Calculations with PBEsol in VASP, carried out for one candidate at a time, are used to find which of 15 films that contain magnesium has a minimum direct gap of 2.8 eV within 0.1 eV. The mean nearest-neighbour distance of every candidate is known from earlier calculations and is given in the following table.

<table>
<tr><th>candidate</th><th>crystal structure</th><th>film</th><th>mean nearest-neighbour distance (Å)</th></tr>
<tr><td>Mg2AsCl(11-20)</td><td>R3m</td><td>8.7 Å</td><td>2.47</td></tr>
<tr><td>CaLi4MgSi2(11-20)</td><td>R3m</td><td>4.5 Å</td><td>2.66</td></tr>
<tr><td>MgZnTe2(11-20)</td><td>P3m1</td><td>6.6 Å</td><td>2.63</td></tr>
<tr><td>MgTa2O6(100)</td><td>P4_2/mnm</td><td>9.5 Å</td><td>1.92</td></tr>
<tr><td>Mg3ZnS4(11-20)</td><td>R-3m</td><td>5.5 Å</td><td>2.47</td></tr>
<tr><td>Mg3HgTe3S(11-20)</td><td>P3m1</td><td>6.7 Å</td><td>2.62</td></tr>
<tr><td>MgZnCdO3(11-20)</td><td>P3m1</td><td>8.3 Å</td><td>1.96</td></tr>
<tr><td>Mg4ZnO5(100)</td><td>C2/m</td><td>17.2 Å</td><td>2.03</td></tr>
<tr><td>Mg4SiGe(11-20)</td><td>R-3m</td><td>9.0 Å</td><td>2.70</td></tr>
<tr><td>MgZnCdTe3(10-10)</td><td>P6_3mc</td><td>7.7 Å</td><td>2.68</td></tr>
<tr><td>Mg2Sn3O8(100)</td><td>C2/m</td><td>9.9 Å</td><td>2.00</td></tr>
<tr><td>CaMgO4(001)</td><td>P2_1/c</td><td>7.7 Å</td><td>1.72</td></tr>
<tr><td>Mg3TeSeS(100)</td><td>Imm2</td><td>10.7 Å</td><td>2.52</td></tr>
<tr><td>MgHg4S5(100)</td><td>I-4m2</td><td>6.2 Å</td><td>2.47</td></tr>
<tr><td>MgSiN2(110)</td><td>–</td><td>10 Å, Mg at the surface</td><td>1.80</td></tr>
</table>

For films that contain magnesium, previous results show a smaller minimum direct gap in most cases where the mean nearest-neighbour distance is larger. This relation directs the search.

1. MgTa2O6(100) is taken first and gives 3.3 eV.
2. As the result exceeds the target, the next candidate has a larger mean nearest-neighbour distance. This is Mg2Sn3O8(100), at 2.00 Å, which gives 2.8 eV.

This crystal thus meets the target of 2.8 eV within the tolerance and ends the search after two runs.